Search over biaxial strain in the (0001) plane for a chosen density of Zn2SeS (P3m1)

I search for the biaxial strain in the (0001) plane that gives Zn2SeS (P3m1) a density of 4.644 g/cm³ (tolerance 0.010 g/cm³), calculating with MACE-MPA-0 in MACE. My calculations are restricted to -1, 0, +1 and +2 %, so the answer has to come from those runs.

Run 1, at 0 %, gives 4.572 g/cm³. The last result is too low, and stretching a crystal usually lowers its density. I therefore chose −1 % as the next setting. Result: 4.638 g/cm³. This is close enough to 4.644 g/cm³, and the search ends.